**Matching a wanted minimum direct gap within crystals of three elements**

Candidates: 12 crystals of three elements. Target minimum direct gap: 4.1 eV, within 0.2 eV. Method: PBE+D4 in VASP 6.6.1, one candidate at a time.

Earlier calculations give the volume per atom of each candidate:

| candidate | structure | volume per atom (Å³) |
|---|---|---|
| GaInN2 | P-4m2 | 13.4 |
| Ag3Br2Cl | P-3m1 | 22.7 |
| CsCdF3 | cubic perovskite | 18.6 |
| Cd2TeSe | P-4m2 | 31.5 |
| AlBN2 | P-3m1 | 12.0 |
| LiHO | P4/nmm | 8.8 |
| AgAuO | Cmme | 17.5 |
| MgCdS2 | R3m | 23.7 |
| NaHF2 | R-3m | 12.2 |
| AlIn2Sb3 | P3m1 | 32.9 |
| Zn2BrCl3 | P3m1 | 22.4 |
| GaAl3N4 | P-4m2 | 10.7 |

Among crystals of three elements, a larger volume per atom mostly goes with a smaller minimum direct gap. Earlier results show this. The choice of candidate follows it.

The first candidate is AgAuO. Its minimum direct gap comes out at 0.6 eV.

That is too low. The next candidate has a smaller volume per atom: LiHO, at 8.8 Å³. It gives 4.2 eV.

This crystal meets the target of 4.1 eV. The search stops.